Looking among crystals of space group P4mm for one with the wanted density

We want to find, among 10 crystals of space group P4mm, one with a density of 12.52 g/cm³, give or take 0.30 g/cm³. I calculate the density with TPSS in VASP for one candidate after the other. The table below gives the known mean atomic mass of each candidate.

```
candidate  mean atomic mass (u)
TiAlPtRu                  92.75
MnCoPdPt                 103.84
RbNbO3                    45.27
Al2NiRu                   53.43
KIn2SbC                   80.50
Na2Mg2SbP                 41.22
Rb2Mg2SbP                 62.05
PbTiO3                    60.61
TiGeO3                    33.70
KNbO3                     36.00
```

The choice was guided by earlier results for crystals of space group P4mm, where those with a higher mean atomic mass mostly had a higher density.

1. The first candidate was KNbO3, with a density of 4.45 g/cm³.
2. Too low, so the search moved to a higher mean atomic mass. The next candidate, TiAlPtRu with 92.75 u, gave 10.64 g/cm³.
3. The result lies below the target. The next candidate was MnCoPdPt, with a higher mean atomic mass of 103.84 u, and it gave 12.69 g/cm³.

Since that is close enough to 12.52 g/cm³, this crystal is the one the search was meant to find, and the search ends after three runs.